What pressure gives Li2TaNbO6 (R-3) the wanted density

I search for the pressure that gives Li2TaNbO6 (R-3) a density of 6.218 g/cm³ (tolerance 0.020 g/cm³), calculating with PBE in VASP. I can only run the calculations at 0, 3, 6, 9 and 12 GPa.

Starting point: 0 GPa, giving 5.870 g/cm³.

Pressure raises the density. With the current value too low, that points me to 6 GPa, and the run there gives 6.102 g/cm³.

The linear estimate from the last two runs is about 9.0 GPa. Nearest setting available: 9 GPa. Result: 6.208 g/cm³.

The result matches the target of 6.218 g/cm³ closely enough, so I end the search.

I list the runs above again in the table, in the order in which they were made.

```
pressure (GPa)  density (g/cm³)
0                         5.870
6                         6.102
9                         6.208
```